Ru (hcp): adjusting pressure to reach a wanted electron mean free path at 300 K

At what pressure does the electron mean free path at 300 K of Ru (hcp) come to 10.06 nm, within 0.05 nm? Calculations with PBEsol in the unnamed code will settle this. It is worth stating the constraint explicitly: the only settings available for runs are 0, 2.5, 5, 7.5 and 10 GPa.

A first run at 0 GPa yields 9.05 nm. The first run used a setting at one end of the available range, and its value came out too low. Only settings on one side remain, so the next run uses 2.5 GPa. It gives 9.31 nm. Treating the last two runs as lying on a straight line, the target falls at about 9.7 GPa. At 10 GPa, the nearest available setting, we find 10.07 nm. This result is within the tolerance, so the search is finished.